For HfS2 (CdI2 type), we searched for the pressure at which the volume per atom equals 19.4 Å³ to within 0.1 Å³, using r2SCAN+rVV10 as implemented in VASP. The setting can take only the values 0, 2, 4 and 8 GPa, and no other values were available for the calculations.

Starting at 0 GPa, we obtain 22.2 Å³. At this point the value is too high. It is known that pressure lowers the volume per atom. Following this, we chose 4 GPa, which gives 20.4 Å³. The linear estimate based on the last two runs is about 6.2 GPa. At 8 GPa, the nearest setting available, the result is 19.4 Å³. That result lies within the tolerance, so the search stops after three runs.